Wanted is the thickness of a film with (001) faces at which the band gap of TiO2 (I4_1/amd) comes to 1.39 eV, give or take 0.02 eV. The answer comes from calculations with PBEsol in Quantum ESPRESSO. Results can be obtained at 4.8, 7.2, 9.6 and 12 Å only.

The search starts at 9.6 Å. The result is 1.46 eV. This is too high. One run does not show which way to go, so a second run follows at 4.8 Å. It gives 1.83 eV. The direction was wrong, so the next run is at 12 Å, on the other side. It gives 1.39 eV. This is within the tolerance of the target. The search ends with three runs in total.